**Ti3Ta3Si2C4 (P3m1): adjusting biaxial strain in the (10-10) plane to reach a set volume per atom**

Task: find the biaxial strain in the (10-10) plane at which the volume per atom of Ti3Ta3Si2C4 (P3m1) reaches 12.86 Å³, within 0.03 Å³. Calculations with PBEsol in VASP answer this. The available settings are 0, +1.5, +3 and +4.5 %, and nothing in between can be run.

At 0 %, the first result is 12.21 Å³. Current value: too low. It is known that stretching a crystal usually gives it more volume. Accordingly, +1.5 % comes next and gives 12.42 Å³. A straight line through the last two runs reaches the target near +4.6 %. The nearest available setting is +4.5 %, which gives 12.86 Å³. Close enough to 12.86 Å³. The search stops after three runs.